**Si (P6_3/mmc): biaxial strain in the (0001) plane required for a given volume per atom**

For Si (P6_3/mmc), which biaxial strain in the (0001) plane gives a volume per atom of 19.54 Å³ within 0.03 Å³? Calculations with modified Tersoff in LAMMPS decide. The admissible settings are -2.25, -1.5, -0.75 and 0 %, and no others.

Run 1 (0 %): 20.00 Å³.

The value so far is too high. Since stretching a crystal usually gives it more volume, the next setting is −1.5 %, on the side this indicates. It gives 19.55 Å³.

The target is 19.54 Å³, and this result is within the tolerance. Total: two runs.